Here we go through 12 crystals that contain aluminium, calculating the effective hole mass of one at a time with LDA in CP2K, until one reaches 0.389 mₑ within 0.050 mₑ. For each candidate the minimum direct gap is already known from earlier calculations:

| candidate | structure | minimum direct gap (eV) |
|---|---|---|
| YAlGa2As4 | Pm | 0.71 |
| Al3As2P | I-4m2 | 1.79 |
| Al3GaSb2As2 | Cmm2 | 0.56 |
| Al3InO6 | R-3 | 3.99 |
| AlBi3O6 | R3 | 2.31 |
| GaAlSb2 | Pmn2_1 | 0.48 |
| Al5InAs6 | C222 | 1.53 |
| GaAlN2 | P-4m2 | 3.03 |
| Al4SbAs2P | Pm | 0.80 |
| Al2B4P3N3 | Amm2 | 1.23 |
| AlGa3P4 | Cm | 1.38 |
| Sc2Al2GaAs5 | Imm2 | 1.00 |

Earlier work on crystals that contain aluminium shows that their effective hole masses mostly grow with their minimum direct gaps, so the minimum direct gap of a candidate is a fair guide to its effective hole mass. Our first choice is Al3GaSb2As2, with a result of 0.179 mₑ. The result is below the target. Next is Al4SbAs2P, with a larger minimum direct gap of 0.80 eV, which gives 0.359 mₑ. This is the crystal we were after, which ends the search after two runs.